**Search for a specified volume per atom in crystals of space group R-3m**

This section identifies which of 10 crystals of space group R-3m reaches a volume per atom of 10.397 Å³ to within 1.000 Å³. Each candidate is calculated in turn with r2SCAN in VASP. For each candidate, the mean atomic mass is available in advance, as listed below.

| candidate | mean atomic mass (u) |
|---|---|
| Ni3IrSi8 | 49.41 |
| NiPdGe4 | 75.94 |
| ZrHfC2 | 73.43 |
| BaCN2 | 44.34 |
| TiNbN2 | 42.20 |
| LaTlTe2 | 149.62 |
| AlAu | 111.98 |
| Be2AlGaIr4 | 110.45 |
| HfNbN2 | 74.85 |
| CsICl2 | 82.68 |

The choice of candidates follows a trend from earlier results for crystals of space group R-3m: a higher mean atomic mass mostly comes with a larger volume per atom.

The first candidate is LaTlTe2, with a calculated volume per atom of 38.309 Å³.

This is above the target, so a crystal with a lower mean atomic mass is next: Ni3IrSi8, with 49.41 u. It gives 13.596 Å³.

Since the result exceeds the target, the next candidate has a lower mean atomic mass. This is TiNbN2 (42.20 u), which gives 10.125 Å³.

The search is thus complete after three runs, with this crystal as the result.